At which biaxial strain in the (0001) plane does the mean nearest-neighbour distance of InSbTe2Se (R3m) reach 2.904 Å, within 0.002 Å? We answer this with PBE+D3(BJ) calculations in VASP. The choice of settings is limited to -4.5, -3, -1.5 and 0 %.

The first run, at 0 %, gives 2.930 Å. The value so far is too high. Since stretching a crystal usually moves its atoms apart, the next run uses -1.5 %. It gives 2.917 Å. The linear estimate from the last two runs is about -3.0 %. We use the closest setting, -3 %, and get 2.904 Å. The deviation from the target of 2.904 Å is within the tolerance, so no further runs are needed.